This search goes through 12 crystals of space group P3m1 to find a minimum optical phonon frequency of 157 cm⁻¹, within 6 cm⁻¹. One candidate is calculated at a time, using PBEsol in the unnamed plane-wave code. The table below gives the bulk modulus of every candidate, taken from earlier calculations.

| candidate | bulk modulus (GPa) |
|---|---|
| In6SbP5 | 60.6 |
| MgCdHgSe3 | 49.9 |
| Al6AsP5 | 84.3 |
| Zn5HgSe2S4 | 69.6 |
| InCuSe2 | 59.5 |
| In6AsPN4 | 95.4 |
| TaNbSi2C4 | 210.0 |
| HfWC | 248.1 |
| Ga5InSb6 | 49.4 |
| TaVN | 266.2 |
| Zn4SeS3 | 74.7 |
| TaVC | 249.3 |

Among crystals of space group P3m1, a higher bulk modulus mostly goes with a higher minimum optical phonon frequency, according to earlier results. The search uses this as a guide.

1. For a start, Ga5InSb6 is taken. Its minimum optical phonon frequency is 26 cm⁻¹.
2. The value lies below the target, so the next candidate needs a higher bulk modulus. TaVC, with 249.3 GPa, gives 184 cm⁻¹.
3. A straight line through the last two results puts the target at a bulk modulus of about 215.1 GPa. Of the remaining candidates, TaNbSi2C4 comes nearest, with 210.0 GPa, and gives 59 cm⁻¹.
4. A straight line through the last two results reaches the target at a bulk modulus near 240.8 GPa. Next is HfWC, closest at 248.1 GPa, which gives 118 cm⁻¹.

No match was found. Judging by the results so far and the rule behind the search, the bulk modulus of the wanted crystal should lie between 248.1 GPa and 249.3 GPa. No candidate left to try has a bulk modulus in that interval. The closest was TaVC, at 184 cm⁻¹.